This section asks one question. What share of Ti replaced by Hf gives TiO2 (rutile) a band gap of 3.047 eV, within 0.100 eV? Runs with r2SCAN+D3(BJ) in the unnamed code settle it. We can compute results at 0, 25, 50, 75 and 100 %, and at no other setting.

The search begins at 100 %, with a result of 4.539 eV.

The search started from an extreme setting. That run gave a value that was too high. All remaining settings therefore lie on one side. The next choice was 75 %, which gave 3.045 eV.

The run at 75 % gives 3.045 eV, close enough to 3.047 eV. In total, two runs were needed.